## Search over the biaxial strain in the (001) plane for a target band gap of ScInSiGeO7 (P1)

Using PBEsol in the unnamed plane-wave code, we searched for the biaxial strain in the (001) plane at which the band gap of ScInSiGeO7 (P1) came to 3.37 eV, within 0.01 eV. The only settings at which runs could be carried out were -2.4, -1.2, 0, +1.2 and +2.4 %.

The search began at 0 %, with a result of 3.34 eV. The value was below the target. Since one run could not show the direction, a second run was made at −1.2 %, which gave 3.38 eV. This was within the tolerance of the target, so the search ended.